### Finding the biaxial strain in the (110) plane that gives Mn2Co2N (P4/mmm) a chosen net spin moment per atom

Task: find the biaxial strain in the (110) plane that brings the net spin moment per atom of Mn2Co2N (P4/mmm) to 1.34 μB. The result may deviate by 0.01 μB. We compute with PBEsol in VASP. The available settings are -2, -1, 0, +1 and +2 %. No others can be used.

We start at -2 %. The result is 1.11 μB. An extreme setting was tried first. The value there is too low. Only one direction is left open. Setting -1 % is run next. It yields 1.14 μB. The value moved toward the target but fell short of it. We go further, to 0 %. The result is 1.22 μB. This moved toward the target but did not reach it. The next setting is +1 %, beyond the last. It yields 1.29 μB. The linear estimate from the last two runs is about +1.7 %. We run the nearest setting, +2 %. The result is 1.34 μB. This matches the target of 1.34 μB within the tolerance. The search ends after five runs.